Calculations with HSE06@PBE, performed with GPAW, are used to establish at which strain along [010] under uniaxial stress the band gap of MoO3 (P2_1/m) comes to 3.305 eV within 0.007 eV. Prior to these calculations, the structures had been relaxed with rev-vdW-DF2. The settings open to calculation are restricted to -0.5, 0, +0.5 and +1 %.

At 0 %, the first run yields 3.350 eV. The value obtained is too high. To establish which way to go, a further run is carried out at −0.5 %, which yields 3.400 eV. A straight line through the last two runs reaches the target at about +0.45 %. The nearest available setting is +0.5 %, which gives 3.302 eV. The tolerance is thereby met, and no further runs are needed.